# Volume per atom across crystals of space group P3m1: progress toward a match

Using rev-vdW-DF2 in Quantum ESPRESSO 7.5, we searched among 11 crystals of space group P3m1 for one whose volume per atom is 19.96 Å³, allowing a deviation of 0.50 Å³, and calculated the candidates one by one. The following table lists the candidates together with their mean atomic mass, known in advance.

| candidate | mean atomic mass (u) |
|---|---|
| Al2CuPbS5 | 53.9 |
| ReWTeS3 | 99.0 |
| Al3B3As2N4 | 26.6 |
| GaInGe2Te5 | 107.5 |
| Pt2Te2SeS | 126.1 |
| P4IN | 44.1 |
| Ca3SnBr8 | 73.2 |
| Hf2Si4Ge3C3 | 60.3 |
| AlGe2SbS5 | 50.5 |
| TiMoTe3Se | 100.9 |
| Ge5PbC2 | 74.3 |

The selection was guided by the trend seen earlier for crystals of space group P3m1, in which a higher mean atomic mass mostly comes with a larger volume per atom.

The first candidate was Al2CuPbS5, whose volume per atom came out as 18.77 Å³. Since the value lay below the target, the next candidate was Hf2Si4Ge3C3, which has a higher mean atomic mass of 60.3 u, and its calculation returned 16.23 Å³. The calculation for Hf2Si4Ge3C3 did not follow the rule of thumb and led away from the target, so the mean atomic mass cannot be the whole story. We pressed on with the remaining candidates. With the value below the target, we moved to Ge5PbC2, whose mean atomic mass of 74.3 u is higher, and found 17.98 Å³. Following a straight line through the previous two results, we looked for a mean atomic mass near 90.1 u. The best match left was ReWTeS3, with 99.0 u, and it gave 19.93 Å³. The search therefore stopped with this crystal as the one being looked for.